This section seeks the strain along [0001] under uniaxial stress at which TeO3 (R-3c) attains a minimum direct gap of 3.343 eV, to within 0.010 eV, using M06-SX as implemented in VASP 6.6.1. Structural relaxation had been performed earlier with r2SCAN, and the resulting crystal structures were used as they were. Calculations are available only at 0, +1, +2 and +3 %, so the answer can be given only in terms of these settings.

The search begins at 0 %, where the calculation yields 3.424 eV.

The opening run used a setting at the limit of the range, and its value turned out to be too high. This left only one side of the range open, so the search moved on to +2 %, where the value was 3.252 eV.

A linear estimate from the two latest runs gives about +0.9 % for the target, and the nearest available setting, +1 %, produces 3.342 eV.

This falls within the tolerance around the target of 3.343 eV, so the search closes after three runs.